We look for the pressure at which the band gap of SrO (rock salt) reaches 3.137 eV, within 0.006 eV, using LDA (VWN) in FLEUR MaX-R8.1. The structures had been relaxed beforehand with PBEsol. The available settings are 0, 4, 8, 12 and 16 GPa, and runs are limited to these.

Starting at 0 GPa, the calculation yields 3.155 eV.

Because the first run already sat at one end of the range and came out too high, the search can only move to one side. With 8 GPa, the result is 3.095 eV.

The linear estimate from the last two runs is about 2.4 GPa. At 4 GPa, the nearest setting available, the result is 3.126 eV.

The search ends without a match. Between the neighbouring settings 0 GPa and 4 GPa the results bracket 3.137 eV, but both miss the tolerance. 4 GPa comes closest at 3.126 eV. Interpolating linearly, the target would be reached at about 2.5 GPa.

The runs described above are listed below in the order they were made.

| pressure (GPa) | band gap (eV) |
|---|---|
| 0 | 3.155 |
| 8 | 3.095 |
| 4 | 3.126 |